We look among 9 crystals that contain magnesium for one with a minimum optical phonon frequency of 43.6 cm⁻¹, within 7.0 cm⁻¹. The minimum optical phonon frequency is calculated with PBEsol in GPAW, one candidate after another. The following table gives the bulk modulus for each candidate. All values come from earlier calculations.

```
candidate              bulk modulus (GPa)
MgZnCd2Te4 (P3m1)                    40.1
MgPb3 (Cu3Au type)                   46.7
CaMgS2 (P4/mmm)                      68.2
MgSiAs2 (I-42d)                      62.7
Mg2Si (antifluorite)                 56.5
Ca2MgS3 (P-3m1)                      66.7
MgAgBi (half-Heusler)                60.1
KMgP (P4/nmm)                        32.7
MgGeN2 (R-3m)                       203.4
```

To guide the choice, we rely on earlier results for crystals that contain magnesium: in these, a higher bulk modulus is mostly found together with a higher minimum optical phonon frequency.

Our first calculation is for MgSiAs2, and the result is 70.9 cm⁻¹.

We are above the target, so a crystal with a lower bulk modulus comes next. For MgPb3, with 46.7 GPa, the value is 39.4 cm⁻¹.

This crystal therefore meets the target of 43.6 cm⁻¹ within the tolerance, and the search ends after two runs.